### Finding the share of In replaced by Ga that gives AlIn2As3 (Pm) the wanted lattice parameter b

Using GPAW with PBEsol, I looked for the share of In replaced by Ga at which the lattice parameter b of AlIn2As3 (Pm) came to 4.203 Å, allowing a deviation of 0.009 Å. Only the settings 0, 25, 50, 75 and 100 % were available for runs, so I could not check anything in between.

At 50 %, the first result was 4.114 Å. Too low, and one point was not enough to know the direction. A second run at 25 % gave 4.161 Å. A linear estimate from the previous two points gave about 3 %. I ran the nearest available setting, 0 %, which gave 4.204 Å. That matched the target of 4.203 Å within the tolerance, so I stopped.

Here are all the runs described above, in the order I ran them:

```
share replaced (%)  b (Å)
50                  4.114
25                  4.161
0                   4.204
```